Out of 13 crystals that contain aluminium, we want the one with an elastic constant C33 of 212 GPa, within 5 GPa. Candidates are calculated in turn with PET-OMat-S, using UPET. For each candidate, the volume per atom is already known from earlier calculations, as listed here.

| candidate | volume per atom (Å³) |
|---|---|
| Al3CuAs2Te2 (P-4m2) | 25.655 |
| Cr4AlGa (P4/nmm) | 12.671 |
| Al2SnPbO6 (P4/mmm) | 10.778 |
| Mn4Al5Co (P4/mmm) | 12.935 |
| NbAlCu2 (P4/mmm) | 14.076 |
| Al2TeC (R3m) | 19.438 |
| TiAl4Co (R-3m) | 17.368 |
| Al3Ga2Sb4P (R3m) | 28.103 |
| Lu2AlAs3 (P-6m2) | 22.231 |
| Al3AsSe3 (R3m) | 23.977 |
| InAlN2 (P-4m2) | 13.117 |
| Al5NiRu (R3m) | 14.686 |
| TiAl2Mo (P4/mmm) | 15.752 |

In earlier results for crystals that contain aluminium, the elastic constant C33 was mostly lower where the volume per atom was larger. This tells us which candidate to try next.

The first calculation, for Al2TeC, gives an elastic constant C33 of 91 GPa. Too low, which points to a smaller volume per atom. Al2SnPbO6, at 10.778 Å³, gives 281 GPa. From the last two results, a straight line gives a volume per atom of about 13.923 Å³. Closest among the rest is NbAlCu2 at 14.076 Å³, which gives 183 GPa. A straight line through the last two results puts the target at a volume per atom of about 13.100 Å³. The nearest remaining candidate is InAlN2, at 13.117 Å³, and it gives 212 GPa. This is the crystal we were after, found after four runs.